Selection by band gap within a set of crystals of space group Cmc2_1 that contain oxygen

Among 15 crystals of space group Cmc2_1 that contain oxygen, the crystal with a band gap of 3.931 eV, within 0.100 eV, was searched for by calculating candidates individually with PBEsol in SIESTA. The table below gives the mean nearest-neighbour distance of every candidate as known from previous calculations.

| candidate | mean nearest-neighbour distance (Å) |
|---|---|
| Al4CO4 | 1.8177 |
| Zn2CdO3 | 1.9971 |
| Li2SnO3 | 1.9535 |
| MgZnCd2O4 | 2.0309 |
| Na2GeO3 | 1.9453 |
| GePbO2 | 2.0307 |
| Si2N2O | 1.6789 |
| MgCd3O4 | 2.0866 |
| Ga4CO4 | 1.8946 |
| Zr3N2O3 | 2.0755 |
| MgGeO2 | 1.9673 |
| MgZn3O4 | 1.9747 |
| TaAlO4 | 1.8475 |
| Ti2N2O | 1.8410 |
| LaTaO4 | 2.0175 |

In previous work on crystals of space group Cmc2_1 that contain oxygen, crystals with a larger mean nearest-neighbour distance were found for the most part to have a smaller band gap. This observation informed the order in which candidates were examined.

The search started with Ga4CO4, yielding 2.713 eV.

To raise the value, a candidate with a smaller mean nearest-neighbour distance was selected. Al4CO4, with 1.8177 Å, gave 3.796 eV.

The result lies below the target. The next candidate, Si2N2O, has a smaller mean nearest-neighbour distance (1.6789 Å) and gave 5.237 eV.

On the basis of the results obtained so far and the rule that guided the search, the sought crystal should have a mean nearest-neighbour distance between 1.6789 Å and 1.8177 Å. None of the untried candidates falls within this range. The closest value found was that of Al4CO4, at 3.796 eV.